For InCuO2 (R-3m), the share of In replaced by Sc is sought at which the Young's modulus equals 87.47 GPa to within 1.00 GPa. The calculations use MACE-MPA-0 in MACE 0.3.16. The runs are restricted to the settings 0, 33.3, 66.7 and 100 %. Intermediate values cannot be computed.

Starting at 100 %, the result is 115.69 GPa. The first value, obtained at the extreme setting, exceeds the target. Only one side is left open, and the next run, with 33.3 %, gives 92.39 GPa. Going further in the same direction, to 0 %, gives 87.60 GPa. This agrees with the target of 87.47 GPa within the tolerance. The search stops.